# Determination of the biaxial strain in the (0001) plane at which InBP2 (R3m) attains a given volume per atom

The volume per atom of InBP2 (R3m) is to be brought to 17.5 Å³, with a tolerance of 0.1 Å³, by varying the biaxial strain in the (0001) plane. All values are obtained from PBE calculations in GPAW 26.7.0. It is assumed that runs are possible at -3.6, -2.4, -1.2 and 0 % and at no other settings.

At 0 %, the calculation yields 18.5 Å³. The next setting is fixed by the observation that stretching a crystal usually gives it more volume. As the present value is too high, the run is made at -2.4 %. It gives 17.8 Å³. A straight-line estimate from the last two runs gives approximately -3.4 %. The nearest possible setting, -3.6 %, is taken, and a value of 17.5 Å³ results. This is within the tolerance, and the search is ended.